Protocol: setting the in-plane stress of B2AsN (C2/m) through the biaxial strain in the (010) plane

The aim of this experiment is to find the biaxial strain in the (010) plane at which B2AsN (C2/m) has an in-plane stress of −7.8 GPa, with a tolerance of 0.7 GPa. The runs use r2SCAN in VASP 6.6.1. Calculations are available only at the following settings: -3, -1.5, +1.5 and +3 %.

Starting at +1.5 %, the result is 3.3 GPa. Because more stretching needs more tensile stress, a result that is too high tells us which side to search next. The protocol takes −3 % and obtains −7.6 GPa. The result lies close enough to the target of −7.8 GPa, and the search stops after two runs.